# Search over strain along [001] under uniaxial stress for a target band gap in Al3InAs3P (Pm)

This report covers a search for the strain along [001] under uniaxial stress that gives Al3InAs3P (Pm) a band gap of 1.09 eV within 0.01 eV, based on PBEsol calculations in GPAW 26.7.0. Calculations are restricted to the settings -2.4, -1.6, -0.8 and 0 %.

A first run at -2.4 % gives a value of 1.12 eV. With -0.8 %, the next run gives 1.06 eV. This follows from the first run, which used the outermost setting and returned a value that was too high, so only one side of the range was left to search. The last two runs, joined by a straight line, point to roughly -1.60 %. Run at -1.6 %: 1.09 eV. This is within tolerance of the target, and the search ends.